This search looks for the pressure at which RbCl (rock salt) reaches a volume per atom of 32.88 Å³, within 0.30 Å³. I ran the calculations with SCAN in GPAW 26.7.0. My runs are restricted to a fixed set of settings, namely 0, 1.5, 3, 4.5 and 6 GPa.

The first run, at 0 GPa, gave 35.43 Å³.
So far the result is too high. It is known that pressure lowers the volume per atom. On that basis I continued with 3 GPa, which gave 31.37 Å³.
The linear estimate from the two latest runs is 1.9 GPa. Taking the nearest setting, 1.5 GPa, I obtained 33.07 Å³.
The result lies within the tolerance of the target, so no further runs are needed.